The target was a density of 8.594 g/cm³ for CrWSi2Ge2 (Amm2), with a tolerance of 0.020 g/cm³, and the setting to find was the biaxial strain in the (001) plane. All runs used PBE in the unnamed plane-wave code. The calculations could only be run at 0, +1, +2 and +3 %.

I started at 0 %, which gave 8.730 g/cm³. Since stretching a crystal usually lowers its density and the current value was too high, the next run went to +2 %. That run gave 8.460 g/cm³. A linear estimate from the previous two points gave about +1.0 %. I ran the nearest available setting, +1 %, which gave 8.595 g/cm³. The result was within the tolerance, which ended the search after three runs.